How the biaxial strain in the (0001) plane controls the density of Al2SbAs (R3m)

In this exercise we ask at which biaxial strain in the (0001) plane the density of Al2SbAs (R3m) reaches 3.79 g/cm³, within 0.01 g/cm³. We answer the question with PBE calculations in VASP 6.6.1. For this task, the runs have been set up at -1.6, -0.8, 0, +0.8 and +1.6 % and at no other settings.

As a starting point we take 0 %, and the result is 3.88 g/cm³.

Since the value is too high and stretching a crystal usually lowers its density, there is no need to test settings on the other side. The next run, at +0.8 %, produces 3.83 g/cm³.

A straight line through the last two runs reaches the target at about +1.44 %. The nearest available setting is +1.6 %, and it gives 3.79 g/cm³.

That is close enough to the target of 3.79 g/cm³, and the search stops after three runs.

Here are all the runs from this section, listed in the order they were carried out.

| strain (%) | density (g/cm³) |
|---|---|
| 0 | 3.88 |
| 0.8 | 3.83 |
| 1.6 | 3.79 |